Aim: find which of 10 crystals that contain zinc reaches a minimum direct gap of 1.4 eV, give or take 0.1 eV. Method r2SCAN, program GPAW 26.7.0, one crystal at a time. The formation energy of every candidate is known from earlier calculations. I list them here.

\begin{tabular}{lrr}
\hline
candidate & structure & formation energy (eV/atom) \\
\hline
Zn3Al2S6 & R3 & -1.12 \\
Zn3Cd3Te4S2 & Pm & -0.62 \\
Zn5HgS6 & P3m1 & -0.86 \\
ZnHg2Te3 & Imm2 & -0.34 \\
LuZnCuAs2 & P3m1 & -0.76 \\
ZnCd3Te4 & Pm & -0.55 \\
Mg3Zn5O8 & Pm & -2.08 \\
ZnCdGe2P4 & I-4 & -0.22 \\
RbZn4As3 & P4/mmm & -0.40 \\
ZnSn2O3 & Cmm2 & -1.29 \\
\hline
\end{tabular}

In earlier results for crystals that contain zinc, formation energies and minimum direct gaps mostly move in opposite directions, a higher formation energy with a smaller minimum direct gap. That guides which candidate I try. I start with LuZnCuAs2: 0.9 eV. Below target, so I go to Zn5HgS6, with a lower formation energy of −0.86 eV/atom, and get 1.4 eV. This crystal meets the target of 1.4 eV, and the search is over.